## Matching a required maximum instantaneous d-shell moment within a set of crystals that contain tin

Calculations with PBEsol+DMFT in w2dynamics 1.1.5 on the bands of Quantum ESPRESSO 7.5 were run on one candidate at a time to find which of 12 crystals that contain tin had a maximum instantaneous d-shell moment of 1.5 μB, within 0.1 μB. The crystal structures had been relaxed with PBEsol before these calculations. The calculations assume a paramagnet at 600 K.

The following values of maximum lasting d-shell moment, one per candidate, came from earlier calculations.

| candidate | max. lasting moment of a d shell (μB) |
|---|---|
| MnSn (P6/mmm) | 2.3 |
| MnCu2SnS4 (I-4) | 4.4 |
| Mn3Sn (P6_3/mmc) | 2.0 |
| Fe3Sn (P6_3/mmc) | 1.6 |
| MnNi6Sn (P4/mmm) | 3.4 |
| Sc2CoSn (P4/mmm) | 0.4 |
| Fe6SiGeSn (P-6) | 1.8 |
| TiMnCo4Sn2 (P4/nmm) | 3.6 |
| FeSn (CsCl type) | 0.5 |
| Mn3Ge2Sn (P6/mmm) | 1.8 |
| MnSn2 (P4/mmm) | 2.7 |
| MnCo2Sn (Heusler) | 3.5 |

In earlier results for crystals that contain tin, a larger maximum instantaneous d-shell moment was mostly found where the maximum lasting d-shell moment was larger. This trend guided the search.

Starting with MnCu2SnS4, the result was 4.4 μB.

The value was too high. The search moved to a smaller maximum lasting d-shell moment with FeSn (0.5 μB), which gave 1.8 μB.

Since the last result exceeded the target, Sc2CoSn was tried next, as its maximum lasting d-shell moment of 0.4 μB was smaller. It gave 1.5 μB.

With a result within the tolerance around the target of 1.5 μB, this crystal was taken as the match after three runs.